Finding the biaxial strain in its plane at which SnS2 (single layer) reaches a given electron affinity

In this exercise, the biaxial strain in its plane is varied until the electron affinity of SnS2 (single layer) equals 5.22 eV within 0.01 eV. The values are calculated with r2SCAN using GPAW. The search is restricted to the settings at which runs can be performed, namely -2.4, -1.2, 0, +1.2 and +2.4 %.

The first run, at 0 %, gives 5.15 eV. The value falls short of the target, but one run does not tell us which way to proceed. We therefore try +2.4 %, which gives 5.28 eV. From a linear estimate based on the last two runs, the target should be reached at about +1.3 %. The run at +1.2 %, the nearest possible setting, gives 5.22 eV. This lies within the tolerance of the target, and the search ends here after three runs.